Among 8 crystals that contain arsenic, which reaches a band gap of 1.5 eV to within 0.1 eV? VASP 6.6.1 calculations with PBE0, one candidate at a time, will tell. Structures were relaxed beforehand with r2SCAN. For all candidates, the mean atomic mass is known in advance:

```
candidate          mean atomic mass (u)
GaIn5As6 (P-4m2)                     91
ScAg2AsS4 (P2/m)                     58
Ga2SbAs (P-4m2)                      84
MgVAsO6 (Cm)                         27
Al6As3P2N (P31m)                     39
GaInAs2 (R3m)                        84
In5As4N (I-4m2)                      89
AlGa2SbAs2 (P3m1)                    73
```

The mean atomic mass serves as a guide here, since earlier results for crystals that contain arsenic show that a higher mean atomic mass mostly comes with a smaller band gap.

The first candidate is GaInAs2, with a band gap of 1.1 eV. The value falls short of the target, so the next candidate has a lower mean atomic mass. AlGa2SbAs2, at 73 u, gives 1.2 eV. A straight line through the last two results puts the target at a mean atomic mass of about 40 u. Nearest among the rest is Al6As3P2N (39 u), which gives 2.3 eV. A straight line through the last two results gives a target mean atomic mass of about 64 u. ScAg2AsS4, at 58 u, is the closest one left and yields 1.5 eV. That is the crystal sought. Search complete after four runs.